### Mean nearest-neighbour distance of Zn2BeSe2S (P3m1) as a function of thickness of a film with (11-20) faces

Search over thickness of a film with (11-20) faces for Zn2BeSe2S (P3m1). Target mean nearest-neighbour distance: 2.2518 Å ± 0.0030 Å. Method r2SCAN, program unnamed. The grid of settings is fixed at 3.8, 5.7, 7.6 and 9.5 Å, so every run has to use one of these.

Starting at 7.6 Å: 2.2416 Å. The value falls short of the target. A probe at 5.7 Å returns 2.2401 Å. The result moved away from the target, so 9.5 Å, on the other side, is next: 2.2532 Å. The target is met within tolerance after three runs. No further runs.